The question is at which pressure the density of Ti2SnPbO6 (P4/mmm) reaches 7.020 g/cm³, within 0.008 g/cm³. I answer it with PBE calculations in VASP. I can run the calculations only at the following settings: 0, 1.5, 3 and 4.5 GPa.

Run 1 is at 0 GPa. It gives 6.960 g/cm³. So far the value is too low. It is known that pressure raises the density. I therefore choose 3 GPa as the next setting and obtain 7.075 g/cm³.

A straight line through the last two runs reaches the target at about 1.6 GPa. The nearest available setting is 1.5 GPa, which gives 7.018 g/cm³. With 7.018 g/cm³ at 1.5 GPa, the target of 7.020 g/cm³ is met. I needed three runs.